The density of Na6GeS (P-6m2) is to be brought to 1.99 g/cm³, within 0.02 g/cm³, by varying the pressure. Each run is a PBEsol calculation in VASP. The accessible settings are limited to 0, 1, 2 and 4 GPa.

Starting at 2 GPa, the result is 2.17 g/cm³.

So far the value is too high, and pressure raises the density. Hence the next run uses 0 GPa. Result: 2.00 g/cm³. With 2.00 g/cm³, the setting 0 GPa meets the target of 1.99 g/cm³.